This search went through 12 crystals of space group R3 to find one with a mean nearest-neighbour distance of 1.994 Å, within 0.020 Å, with the mean nearest-neighbour distance obtained for each candidate in turn from r2SCAN calculations in VASP. For all candidates, the mean atomic mass was available in advance, as listed in the following table.

| candidate | mean atomic mass (u) |
|---|---|
| Al3InO6 | 29.2 |
| Ga3AsN2 | 52.0 |
| MgCdGePbO6 | 51.3 |
| GaIn5N6 | 60.7 |
| Fe3SO6 | 29.6 |
| Cd2Ge2N3Cl3 | 51.8 |
| Pt4BiSb7 | 153.5 |
| ScAl3O6 | 22.2 |
| Ni3RuSi3Ge | 54.3 |
| Pd4Se5S3 | 76.4 |
| Sc3Ga3WO12 | 37.9 |
| AlRu2BiO6 | 53.4 |

We used a trend seen in earlier results for crystals of space group R3: a higher mean atomic mass mostly went with a larger mean nearest-neighbour distance.

The first candidate was Pt4BiSb7, whose mean nearest-neighbour distance came out at 2.694 Å. Because the last result was too high, GaIn5N6, with a lower mean atomic mass of 60.7 u, was calculated next and gave 2.071 Å. The last two results, joined by a straight line, suggested a mean atomic mass of about 49.2 u. The next run was therefore for MgCdGePbO6, at 51.3 u, and gave 1.982 Å. This crystal met the requirement, and no further candidates were checked.